**Determination of the strain along [001] under uniaxial stress at which Hf2NbN3 (I4/mmm) attains a specified uniaxial stress**

At what strain along [001] under uniaxial stress does the uniaxial stress of Hf2NbN3 (I4/mmm) reach 6.8 GPa, within 1.0 GPa? Calculations with PBEsol in VASP are used to answer this. Only the settings -2.4, -1.2, +1.2 and +2.4 % may be used for the runs.

A first run at −2.4 % gives −16.6 GPa. It is known that more stretching needs more tensile stress. With the current value too low, the appropriate next setting is therefore +1.2 %, giving 6.5 GPa. The result meets the target within the tolerance, and the search stops here, after two runs.